# Search for a target electron affinity among sheets that contain iodine

Among 12 sheets that contain iodine, one is sought whose electron affinity equals 4.2 eV within 0.1 eV. Each candidate is calculated in turn with LDA in SIESTA.

From earlier calculations, the mean nearest-neighbour distance is known for every candidate. The values are shown below.

```
candidate                            form  mean nearest-neighbour distance (Å)
CuI                          single layer                                 2.58
RbI                          single layer                                 3.52
ZrIN                         single layer                                 2.39
KI                           single layer                                 3.37
CdI2                  parallel, I over Cd                                 2.95
InI                          single layer                                 3.16
MgIBr                        single layer                                 2.75
YIO                          single layer                                 2.58
MgI2                             3 layers                                 2.90
PbI2       turned 180°, I over a deeper I                                 3.19
HfIN                         single layer                                 2.42
LiIO4                        single layer                                 1.85
```

The choice is guided by earlier results for sheets that contain iodine, in which a larger mean nearest-neighbour distance was mostly accompanied by a smaller electron affinity.

The first calculation is made for MgIBr and yields 2.4 eV. The result lies below the target, so the search turns to ZrIN, whose mean nearest-neighbour distance of 2.39 Å is smaller. Its calculated value is 4.7 eV. The last two results, joined by a straight line, indicate a mean nearest-neighbour distance of about 2.47 Å. The next candidate is therefore HfIN, whose mean nearest-neighbour distance of 2.42 Å is closest, and the calculation gives 4.3 eV. Since this result is within the tolerance of the target value, the search among the candidates is complete.